### Solution: choosing one of the films with (11-20) faces by its electron affinity

I search 12 films with (11-20) faces for an electron affinity of 3.663 eV, allowing 0.090 eV. One candidate at a time, I compute the electron affinity with revPBE in SIESTA. I did not relax the structures again, as this had been done beforehand with PBEsol. Earlier calculations give the band gap of each candidate, as listed below.

```
candidate         crystal structure             film  band gap (eV)
MgSnAs2(11-20)                  R3m            4.3 Å           1.36
CdHgTeS(11-20)                  R3m            6.6 Å           1.55
VGaC2(11-20)                 P6_3mc            8.2 Å           0.56
ScZnAlO4(11-20)                 R3m            8.0 Å           3.37
ScAlN2(11-20)                  P3m1            6.7 Å           2.45
GaAlN2(11-20)                  P3m1            7.9 Å           2.30
GeTe(11-20)                     R3m           12.5 Å           0.63
Rb4PdPtC4(11-20)              P-3m1           10.7 Å           1.22
In2AsN(11-20)                  P3m1            7.7 Å           0.49
GaAl3N4(11-20)                 P3m1            7.8 Å           2.56
VAlC2(11-20)                 P6_3mc            6.6 Å           0.54
Si2Ge3Sn(11-20)                P3m1  8.1 Å, H-capped           1.36
```

Earlier results for films with (11-20) faces show that those with a larger band gap mostly have a smaller electron affinity. I use this to choose the next candidate.

My first choice is Rb4PdPtC4(11-20), which gives 0.412 eV. To bring the value up I need a smaller band gap, so I calculate In2AsN(11-20) (0.49 eV) and find 4.199 eV. A linear estimate from the last two results gives a band gap of about 0.59 eV. The closest remaining candidate is VGaC2(11-20) (0.56 eV), which yields 3.497 eV. The value is too low, so the next candidate is VAlC2(11-20), with a smaller band gap of 0.54 eV. It yields 3.712 eV. That matches the target of 3.663 eV within the tolerance, so I stop here.